Suppose we need TiB2 (P6/mmm) with a lattice parameter a of 3.0342 Å, within 0.0060 Å. Which share of Ti replaced by Nb achieves this? Calculations with PBEsol in Quantum ESPRESSO will tell. Calculations are available only at the following settings: 0, 33.3, 66.7 and 100 %.

To start, we try 33.3 %, which gives 3.0460 Å. So far the value is above the target. A second point at 0 % gives 3.0177 Å. Since 0 % and 33.3 % are neighbours and their results straddle 3.0342 Å without either falling within the tolerance, no available setting fits. The best we can do is 33.3 %, at 3.0460 Å. Drawing a straight line between the two results, the target is reached at about 19 %.